## Effect of share of Mg replaced by Ag on the mean nearest-neighbour distance of LaMg3 (Fm-3m)

Calculations with PBEsol, performed in SIESTA, are used to determine the share of Mg replaced by Ag at which LaMg3 (Fm-3m) attains a mean nearest-neighbour distance of 3.088 Å, within 0.006 Å. Runs are restricted to the settings 0, 33.3, 66.7 and 100 %.

The search begins at 100 %, where the result is 3.042 Å. The value from the first run was too low, and that run already used an extreme setting. So the search can only go one way. 66.7 % comes next and gives 3.085 Å. This satisfies the tolerance. In total the search comprised two runs.